# Target transverse strain for Au3Pt (Cu3Au type): search over strain along [111] under uniaxial stress

For Au3Pt (Cu3Au type), the strain along [111] under uniaxial stress giving a transverse strain of 0.209 % within 0.040 % is located by calculations with EAM in LAMMPS. Calculations are available only at the following settings: -1, -0.5, +0.5 and +1 %.

At −1 %, the first run yields 0.384 %. It is known that a crystal that is stretched in one direction usually shrinks across it. As the value was too high, the search moved to −0.5 %, and the result was 0.189 %.

This lies within the tolerance of the target value, and the search ends here. By interpolation between the runs, the value 0.209 % corresponds to about −0.551 %.